A crystal with an elastic constant C33 of 181.8 GPa, within 10.0 GPa, is sought among 12 crystals that contain silicon. One candidate at a time is calculated with PET-OMat-S in UPET.

Earlier calculations provide the mean nearest-neighbour distance for every candidate. The following table collects these values.

```
candidate    structure  mean nearest-neighbour distance (Å)
Na2Al2SiSn        P4mm                               2.8299
TiPtSi4           R-3m                               2.5010
Si2BiSbO8        I-4m2                               1.7601
Nb2CoNi2Si4       P3m1                               2.3737
Ti2NiSi          I-4m2                               2.5640
SiGe2Pb          P-4m2                               2.5450
Si6PbC7          I-4m2                               1.9278
VSiC2              R3m                               1.9132
Pd2RuMo3Si3       P3m1                               2.5022
VCo2Si2         I4/mmm                               2.3210
SiGe5N8            I-4                               1.8189
GaAu6Si2         P-62m                               2.7745
```

We rely on a trend found in earlier results for crystals that contain silicon. A larger mean nearest-neighbour distance there mostly comes with a lower elastic constant C33. This trend informs which candidate to try.

The first candidate is VCo2Si2, with an elastic constant C33 of 315.9 GPa. The result is above the target. A larger mean nearest-neighbour distance is chosen next: Na2Al2SiSn, with 2.8299 Å, which gives 54.5 GPa. The last two results, joined by a straight line, point to a mean nearest-neighbour distance of about 2.5821 Å. Ti2NiSi is nearest among those left (2.5640 Å) and gives 215.6 GPa. Too high a result calls for a larger mean nearest-neighbour distance. The candidate GaAu6Si2, at 2.7745 Å, gives 136.3 GPa. By the search rule and the results so far, the wanted crystal should have a mean nearest-neighbour distance from 2.5640 Å to 2.7745 Å. Among the untried candidates, none has a mean nearest-neighbour distance in this range. The search therefore ends here. The closest result is 215.6 GPa, obtained for Ti2NiSi.